## Selection of a crystal by longitudinal speed of sound from crystals that contain niobium

The task was to identify which of 12 crystals that contain niobium has a longitudinal speed of sound of 8.7 km/s within 0.1 km/s. The longitudinal speed of sound was computed successively for individual candidates with PET-OMat-S in UPET 0.3.1.

For each candidate, the volume per atom is already available from earlier calculations and is given in the table below.

| candidate | volume per atom (Å³) |
|---|---|
| NbCo4Ir2W (Amm2) | 13.0 |
| Ta5NbN6 (Cm) | 11.6 |
| Nb2MnFe (P4/mmm) | 14.5 |
| ZrNb2CN2 (I4/mmm) | 11.6 |
| NbCoMo (Ima2) | 14.8 |
| Ti3NbN4 (P4/mmm) | 10.0 |
| TaNbMoC2 (R3m) | 12.5 |
| Nb3WO8 (Cmmm) | 12.4 |
| NbP (NiAs type) | 16.1 |
| HfTaNb2N4 (Pmm2) | 11.0 |
| Nb3Ir3Si2GeSn (Pm) | 17.6 |
| Hf2Nb3N5 (P-6m2) | 11.4 |

The choice of candidates was guided by earlier results for crystals that contain niobium, in which a larger volume per atom mostly goes with a lower longitudinal speed of sound.

The search started with NbCo4Ir2W, whose longitudinal speed of sound comes out as 5.6 km/s.

As the result falls short of the target, we turned to a crystal with a smaller volume per atom, namely Ti3NbN4 (10.0 Å³), which yields 8.7 km/s.

This agrees with the target of 8.7 km/s within the tolerance, so this crystal is the one sought, identified after two runs.